I looked for the strain along [0001] under uniaxial stress at which GaCuTeS (R3m) has a maximum zone-centre phonon frequency without LO shift of 383 cm⁻¹, allowing 2 cm⁻¹ either way, and used PBEsol in GPAW for every run. Runs can be done at -2, -1, 0 and +1 % and at no other setting.

I started at 0 %, which gave 379 cm⁻¹. The value is too low, and one run alone does not show the direction. A second run at -2 % gave 396 cm⁻¹. The target is enclosed by the results at -2 % and 0 %, so the next run was at -1 %. That gave 388 cm⁻¹. No setting met the tolerance. The target of 383 cm⁻¹ lies between the results for -1 % and 0 %, which are neighbouring settings, but neither result is close enough. The closer of the two is 0 %, at 379 cm⁻¹. A straight line between the two results reaches the target at about -0.4 %.